# The longitudinal speed of sound across crystals of space group P4/mmm: a search for a set value

Among 13 crystals of space group P4/mmm, one with a longitudinal speed of sound of 4.54 km/s to within 0.10 km/s is sought. Candidates are calculated one after another, using HSE06 in the unnamed plane-wave code. The table below gives the known mean atomic mass of every candidate.

| candidate | mean atomic mass (u) |
|---|---|
| GaRh5P | 87.9 |
| CuPd2Sn | 98.8 |
| NiPt2Sn | 141.9 |
| TaAlCu2 | 83.8 |
| InNi2Au | 107.3 |
| AlCu2W | 84.5 |
| NbAl5Rh4 | 63.9 |
| AlCu2Mo | 62.5 |
| AlRu3Mo2 | 87.0 |
| TiAl5Co | 34.5 |
| InAuPd2 | 131.2 |
| NiPd2Sn | 97.6 |
| CdPbSe2 | 119.4 |

Within crystals of space group P4/mmm, earlier results associate a higher mean atomic mass mostly with a lower longitudinal speed of sound, which guides the choice. For the first candidate, GaRh5P, the longitudinal speed of sound comes out as 5.96 km/s. This is above the target, so a crystal with a higher mean atomic mass is taken next: CdPbSe2, with a mean atomic mass of 119.4 u. It gives 3.52 km/s. From the last two results, a linear estimate locates the target at a mean atomic mass of about 106.2 u. InNi2Au, at 107.3 u, is the closest candidate left and gives 4.43 km/s. A straight line through the last two results places the target at a mean atomic mass of about 105.8 u. Of the remaining candidates, CuPd2Sn comes closest, at 98.8 u, and gives 4.48 km/s. The result agrees with the target of 4.54 km/s within the tolerance, and this crystal is therefore the one that was sought.